### Target lattice parameter b of ZrHf3 (Pmm2) by varying the pressure

Question: which pressure gives ZrHf3 (Pmm2) a lattice parameter b of 5.0098 Å, to within 0.0010 Å? Runs with the unnamed plane-wave code at the PBEsol level settle it. We can run at 0, 0.5, 1 and 2 GPa and at no other setting.

Starting at 0 GPa, we obtain 5.0238 Å. 0.5 GPa is run next, because the value is too high and pressure usually shortens the lattice parameters. It gives 5.0171 Å.

A linear estimate from the last two runs puts the target at about 1.04 GPa, so we run the closest setting, 1 GPa, and get 5.0103 Å. That is within tolerance, so no further run is needed. The search took three runs.